The goal is a volume per atom of 18.37 Å³, within 0.50 Å³. We test 11 crystals that contain tin one by one, using PBE in VASP 6.6.1. The table lists the mean atomic mass of each candidate, which is already known.

| candidate | mean atomic mass (u) |
|---|---|
| SnBi2O5 (P4/mmm) | 77.1 |
| Zn2Sn5N (P-4m2) | 92.3 |
| RbAg2SnSe4 (I-42m) | 92.0 |
| MgSnN (P1) | 52.3 |
| Hf2SnSe6 (P-31m) | 105.5 |
| GeSn3Se4 (Cmmm) | 93.1 |
| SrSn2O3 (I4/mmm) | 62.2 |
| GeSn3Te4 (Pm) | 117.4 |
| RuSn3 (Fm-3m) | 114.3 |
| Sn3Se2 (P-3m1) | 102.8 |
| Sn3Se2S (P-3m1) | 91.0 |

In earlier results for crystals that contain tin, a larger volume per atom mostly comes with a higher mean atomic mass. Candidates are chosen with this in mind.

The first candidate is RuSn3. Its volume per atom comes out at 21.83 Å³.

Too high, so a crystal with a lower mean atomic mass is tried: Hf2SnSe6, at 105.5 u, which gives 30.30 Å³.

The value for Hf2SnSe6 moved away from the target. Thus mean atomic mass is not the only factor. We go on. Since the value is too high, we try SrSn2O3. Its mean atomic mass of 62.2 u is lower. The result is 18.28 Å³.

The tolerance is met. The search is complete after three runs.